Data on ZrCdO3 (R3c): mean nearest-neighbour distance versus strain along [1-100] under uniaxial stress

This section follows a search for the strain along [1-100] under uniaxial stress that brings the mean nearest-neighbour distance of ZrCdO3 (R3c) to 2.1107 Å, with a tolerance of 0.0007 Å, based on MACE-MPA-0 runs in MACE. Runs are available at -3, -1.5, 0, +1.5 and +3 % and at no other settings, which means the setting in question can only be one of these.

At 0 %, the first value obtained is 2.1171 Å. It is known that stretching a crystal usually moves its atoms apart. With the current value too high, this pointed the search toward -3 %, and the run there gave 2.1055 Å. A straight line through the last two runs reaches the target at about -1.7 %, so the nearest available setting, -1.5 %, is taken next and gives 2.1111 Å. This satisfies the tolerance, and the search is complete.